For MnAlInNi (P4/mmm), the aim is a density of 7.531 g/cm³, within 0.009 g/cm³. The biaxial strain in the (001) plane is varied, and each setting is calculated with PBEsol in VASP 6.6.1. Runs can be carried out at 0, +1, +2 and +3 %, and at no other setting.

The search begins at 0 %, which yields 7.653 g/cm³.

The value so far is too high. It is known that stretching a crystal usually lowers its density. The next run therefore uses +2 %, which gives 7.533 g/cm³.

This lies within the tolerance of the target, and the search ends.